For Ir (Pm-3m), the question is which volume per atom gives a pressure of -20 GPa within 2 GPa. Each run is an LDA calculation in the unnamed code. Calculations are available only at 9.68, 10.97, 15.51, 16.133, 16.803, 17.449 and 18.096 Å³.

The search begins at 15.51 Å³ with a result of 12 GPa. So far the value is too high. It is known that a smaller volume means a higher pressure. Accordingly 16.133 Å³ is tried next and yields 0 GPa. By linear estimate from the last two runs, the target lies near 17.17 Å³. The run at 17.449 Å³, the closest setting available, gives -19 GPa. This is within the tolerance of the target, and the search ends after three runs.